**Determination of the strain along [0001] under uniaxial stress at which AlGa3P4 (P3m1) attains a specified uniaxial stress**

At which strain along [0001] under uniaxial stress does the uniaxial stress of AlGa3P4 (P3m1) come to 1.7 GPa, to within 0.3 GPa? This is answered here by PBEsol calculations using VASP. Runs are limited to the following settings: -2, -1, +1 and +2 %.

The initial run is carried out at −2 % and gives −3.5 GPa. Because more stretching needs more tensile stress, a value that is too low indicates on which side the search should continue. Accordingly, −1 % is tried next, and −1.7 GPa is obtained. On a straight line through the last two results the target lies near +0.9 %. This is approximated by +1 %, which gives 1.7 GPa. The result agrees with the target, 1.7 GPa, to within the tolerance. The search is therefore stopped.